**Determination of the share of Cl replaced by I that yields a target density in LiCl (rock salt)**

This study seeks the share of Cl replaced by I that brings the density of LiCl (rock salt) to 2.2 g/cm³, within 0.1 g/cm³, by means of PET-OMAD-S calculations with UPET. The set of settings at which runs were possible comprises 0, 25, 50 and 75 % and no others.

A first calculation is made at 50 %, giving 3.4 g/cm³. This value is too high, and since a single run does not indicate the direction of change, a second run is made at 75 %. It gives 3.9 g/cm³. The result departed further from the target, so 0 %, on the other side, is tried next. It returns 2.2 g/cm³. This value lies within the tolerance, and the search therefore ends after three runs.